### Identifying a crystal with a prescribed maximum atomic spin moment among crystals of space group Pmm2

The question considered here is which of 10 crystals of space group Pmm2 reaches a maximum atomic spin moment of 4.4 μB to within 0.1 μB. Calculations in SIESTA 5.4.2 with LDA address it, candidate by candidate. The following table lists the mean nearest-neighbour distance of the candidates, taken from earlier calculations.

| candidate | mean nearest-neighbour distance (Å) |
|---|---|
| KTiSeO | 2.21 |
| MnFePdPt | 2.63 |
| Co5Re3 | 2.47 |
| InCuSn2O6 | 2.02 |
| RbTiSeO | 2.24 |
| CsTiSeO | 2.27 |
| TiTlSeO | 2.25 |
| InNi3Au3Sn | 2.49 |
| MgMnTeSe | 2.57 |
| FeNi | 2.43 |

Among crystals of space group Pmm2, a larger mean nearest-neighbour distance has generally been found to accompany a larger maximum atomic spin moment in earlier results. The selection of candidates is guided accordingly.

For InCuSn2O6, the first crystal considered, the maximum atomic spin moment comes out as 0.2 μB. This value is too low, so a crystal with a larger mean nearest-neighbour distance is considered next: MgMnTeSe, whose mean nearest-neighbour distance is 2.57 Å. It gives 4.4 μB. This crystal is therefore the one that was sought, and the search ends after two runs.